**Finding the pressure at which CdPbO2 (P4mm) reaches a chosen lattice parameter a**

Calculations with rev-vdW-DF2 in VASP 6.6.1 are used to find out which pressure brings the lattice parameter a of CdPbO2 (P4mm) to 4.2394 Å, to within 0.0030 Å. Only a fixed set of settings is available for the runs, namely 0, 1.5, 3, 4.5 and 6 GPa.

The search starts at 0 GPa, where the result is 4.2627 Å.

The current result is too high. From physics it is known that pressure usually shortens the lattice parameters. Following this, the next run used 1.5 GPa and gave 4.2514 Å.

A linear estimate from the last two runs gives about 3.1 GPa. The next run is therefore made at 3 GPa, the nearest available setting, and gives 4.2378 Å.

This meets the target of 4.2394 Å within the tolerance, and the search ends.